**Biaxial strain in the (0001) plane needed for a chosen in-plane stress in Al2PN (R3m)**

I look for the biaxial strain in the (0001) plane that gives Al2PN (R3m) an in-plane stress of -4.07 GPa, within 0.40 GPa. Method: PBE+D3(BJ), run in VASP 6.6.1. Only -2, -1, +1 and +2 % can be computed, so I stay with those.

First run, at +1 %: 2.36 GPa. I need to correct a value that is too high. Given that more stretching needs more tensile stress, the setting to try is -1 %. It yields -1.78 GPa. From a straight line through the last two runs: about -2.1 %. Next run at -2 %, the closest I can use. Result: -4.20 GPa. That meets the target of -4.07 GPa, and I end the search.